# CaF2 (fluorite): the strain along [001] under uniaxial stress for a given volume per atom

The task is to find the strain along [001] under uniaxial stress at which CaF2 (fluorite) has a volume per atom of 13.53 Å³, within 0.01 Å³. The calculations use PET-MAD-S 1.6 in UPET. Results can be obtained at 0, +0.5, +1 and +1.5 % only.

The first run is at +1 % and gives 13.56 Å³. So far the value is too high. It is known that stretching a crystal usually gives it more volume. This points to 0 % as the next setting. The result is 13.50 Å³.

Joined by a straight line, the last two runs reach the target at about +0.50 %. So the next run is at +0.5 %, the nearest setting available. It gives 13.53 Å³. This is within the tolerance. The search ends.